This section seeks, among 12 films with (11-20) faces, one whose surface energy is 0.6 J/m² within 0.1 J/m². Each candidate is calculated in turn with PBEsol in VASP. From earlier calculations, the mean nearest-neighbour distance is available for every candidate. These values appear in the table that follows.

| candidate | crystal structure | film | mean nearest-neighbour distance (Å) |
|---|---|---|---|
| Ga3In2As4P(11-20) | R3m | 8.2 Å | 2.4455 |
| Ni2Ge(11-20) | P6_3/mmc | 6.0 Å | 2.3843 |
| HfTaC2(11-20) | R-3m | 4.8 Å | 2.1755 |
| HfMoN2(11-20) | P-6m2 | 10.8 Å | 2.0450 |
| Gd2SeO2(11-20) | P-3m1 | 5.8 Å | 2.3521 |
| SnPbSeS(11-20) | R3m | 4.2 Å | 2.6670 |
| SrGeTeO6(11-20) | P312 | 10.2 Å | 1.9328 |
| AlNi2AuSb2(11-20) | R3m | 4.2 Å | 2.4364 |
| Ga4InSbAs4(11-20) | R3m | 8.3 Å | 2.4783 |
| CdHgTeSe(11-20) | R3m | 6.7 Å | 2.6505 |
| IrRuSi4(11-20) | R-3m | 5.7 Å | 2.4026 |
| NiP2O6(11-20) | P-31m | 6.7 Å | 1.6623 |

Within films with (11-20) faces, earlier results show that the surface energy is mostly lower where the mean nearest-neighbour distance is larger. This tendency guides the selection.

1. The first candidate is CdHgTeSe(11-20), with a surface energy of 0.2 J/m².
2. With the value too low, Ga4InSbAs4(11-20) follows, having a smaller mean nearest-neighbour distance of 2.4783 Å. It gives 0.6 J/m².

Since the result is close enough to the target of 0.6 J/m², this is the crystal sought, found after two runs.